We seek the share of S replaced by Se that brings the mean nearest-neighbour distance of ZrSn2S6 (single layer) to 2.581 Å. The tolerance is 0.005 Å. Calculations use MACE-MPA-0+D3(BJ) in MACE. Calculations are available only at 0, 16.7, 50, 83.3 and 100 %.

We start at 16.7 %. This gives 2.593 Å. Too high so far. With one run, the way is unclear. We test 0 %, which gives 2.580 Å. The result lies within the tolerance. The search ends after two runs. Interpolated, the setting for exactly 2.581 Å is about 1.3 %.